Here we search 12 crystals that contain gallium for a band gap of 0.79 eV within 0.08 eV. We run PBEsol calculations in VASP, one candidate after the other.

The following table gives the mean nearest-neighbour distance for each candidate, as obtained in earlier calculations.

```
candidate           mean nearest-neighbour distance (Å)
GaIn2Sb2As (I-4m2)                                2.661
MgGa2Se2S2 (C2)                                   2.348
Y2GaN3 (Cm)                                       2.087
AlGa9In2N12 (P31m)                                1.946
Sr2NbGaO6 (P4/mmm)                                2.096
Al3Ga2Sb4As (R3m)                                 2.595
GaIn4Sb2P3 (R3m)                                  2.576
ZrTa2Ga9 (C2/m)                                   2.671
CaGaInTe4 (I-4)                                   2.734
Ga3InSb2P6 (P-4m2)                                2.439
Lu2Ga8Co (P4/mmm)                                 2.688
ScGaB2N4 (Amm2)                                   1.716
```

Among crystals that contain gallium, a larger mean nearest-neighbour distance has mostly gone with a smaller band gap in earlier results. This tells us where to look first.

The search starts at Ga3InSb2P6, and the band gap we obtain is 0.00 eV. That is too low, so we turn to a crystal with a smaller mean nearest-neighbour distance: Sr2NbGaO6, with 2.096 Å. It gives 0.76 eV. So Sr2NbGaO6 is the crystal we were looking for, with 0.76 eV, found in two runs.